Looking through crystals of space group Pm that contain sulfur for a wanted minimum direct gap

Search over 14 crystals of space group Pm that contain sulfur for a minimum direct gap of 0.217 eV, to within 0.040 eV. Calculations: rev-vdW-DF2 in VASP, one crystal at a time.

The candidates and their volumes per atom, known from earlier runs:

| candidate | volume per atom (Å³) |
|---|---|
| WTeS | 21.9 |
| Pb8Te3Se4S | 31.2 |
| Sn8Se7S | 26.9 |
| Mo4Se7S | 20.2 |
| Ga8Se7S | 24.5 |
| SnPb7Se6S2 | 28.5 |
| Ag2C2SN2O | 17.2 |
| PtSnSe2S2 | 22.0 |
| Ge5Sn3Se4S4 | 23.6 |
| In8Se7S | 29.5 |
| HfPtSe3S | 22.2 |
| Al8Se7S | 24.7 |
| Ge4SeS3 | 21.5 |
| WMo3Te5S3 | 23.0 |

Earlier results for crystals of space group Pm that contain sulfur show that those with a larger volume per atom mostly have a smaller minimum direct gap. Used this to choose the next candidate.

For WMo3Te5S3, taken first, the calculated minimum direct gap is 0.966 eV.

Too high, so next a crystal with a larger volume per atom: SnPb7Se6S2 (volume per atom 28.5 Å³), which gives 0.182 eV.

This crystal meets the target of 0.217 eV. Search ended after two runs.